# Finding the pressure that gives ZnGeN2 (R3m) a target volume per atom

At which pressure does the volume per atom of ZnGeN2 (R3m) reach 11.374 Å³, within 0.030 Å³? We answer this with PBEsol calculations in GPAW. The available settings are 0, 2.5, 5, 7.5 and 10 GPa, and no others can be used for a run.

At 0 GPa, the starting point, the result is 11.550 Å³. The current value is too high, and since pressure lowers the volume per atom, we choose 5 GPa for the next run. It yields 11.228 Å³. The linear estimate from the two latest results is about 2.7 GPa. The closest setting to that is 2.5 GPa, which gives 11.382 Å³. With this, we are within the tolerance of the target, and no further runs are needed.